### Finding the biaxial strain in the (0001) plane at which Hf3CN2 (P6_322) has the desired density

This search concerns Hf3CN2 (P6_322): which biaxial strain in the (0001) plane brings its density to 12.898 g/cm³, within 0.030 g/cm³? Each run is a calculation with PET-MAD-S 1.6 in UPET. Runs may be made at 0, +0.8, +1.6 and +2.4 %. No other settings are possible.

The first run, at +0.8 %, gives 13.256 g/cm³. The value obtained is too high. Physically, stretching a crystal usually lowers its density. The search accordingly proceeds to +2.4 %, with a result of 12.917 g/cm³. Since this is within the tolerance, the search is closed, having taken two runs in total.